At what biaxial strain in its plane does the minimum direct gap of GaIn5Se6 (single layer) come to 1.988 eV? A result within 0.040 eV is accepted, and each run is made with HSE06@PBE in GPAW 26.7.0. The geometries were taken from an earlier relaxation carried out with PBE. It is assumed that runs are possible at 0, +1.2, +2.4 and +4.8 % and at no other settings.

A first run is made at +2.4 %, and a value of 1.749 eV is obtained. This is too low, and from a single run the direction of the next step cannot be known. A second run is therefore made at 0 %, giving 2.203 eV. A straight line through the last two runs reaches the target at about +1.1 %. The nearest available setting is +1.2 %, which gives 1.969 eV. The result agrees with the target within the tolerance, so the search is stopped after three runs.